So, for BaTiO3 (Amm2), we're looking for the biaxial strain in the (010) plane where the maximum zone-centre phonon frequency without LO shift comes out at 520.61 cm⁻¹, within 1.00 cm⁻¹. Each run is a PBEsol calculation in VASP. Before guessing, remember that the setting can only be -1.5, -0.75, 0, +0.75 and +1.5 %, because those are the runs we are able to do.

First we try 0 %, which gives 513.26 cm⁻¹.

Too low, then. With a single point there's no telling which direction helps, so we try +1.5 % and get 528.02 cm⁻¹.

Drawing a straight line through these two points, the target falls at roughly +0.75 %. We go to +0.75 %, the closest setting we can use, and get 520.42 cm⁻¹.

That is within the tolerance, so we stop.